Screening crystals of space group R-3m for a chosen mean nearest-neighbour distance

In this exercise, the mean nearest-neighbour distance of 9 crystals of space group R-3m is calculated candidate by candidate with r2SCAN in VASP 6.6.1, until one is found at 2.118 Å within 0.030 Å.

We have at our disposal the mean atomic mass of each candidate, listed in the table below.

\begin{tabular}{lr}
\hline
candidate & mean atomic mass (u) \\
\hline
CoAgO2 & 49.7 \\
Ba2ZnB2O6 & 41.6 \\
Ba3Mn2O8 & 50.0 \\
TaW3 & 183.1 \\
MnPtO2 & 70.5 \\
GeC & 42.3 \\
Ni3Pb2Se2 & 106.9 \\
InAg7O4 & 77.8 \\
Ti3Cd2O8 & 38.2 \\
\hline
\end{tabular}

Among crystals of space group R-3m, a higher mean atomic mass has mostly gone together with a larger mean nearest-neighbour distance in earlier results. We use this tendency to choose among the candidates.

We begin with Ti3Cd2O8, for which the calculation gives 1.988 Å.

The result falls short of the target. We therefore turn to CoAgO2, whose mean atomic mass is higher at 49.7 u, and obtain 2.078 Å.

The last two results suggest, on a straight line, a mean atomic mass of about 54.8 u. We therefore calculate Ba3Mn2O8, whose mean atomic mass of 50.0 u is the closest remaining, and obtain 1.915 Å.

The rule of thumb fails for Ba3Mn2O8, whose result lies further from the target. Other factors besides the mean atomic mass must play a part. We continue the search. Since the value is too low, the next candidate should have a higher mean atomic mass. We choose InAg7O4 (77.8 u), which gives 2.100 Å.

The result matches the target of 2.118 Å within the tolerance, so this is the crystal we were looking for.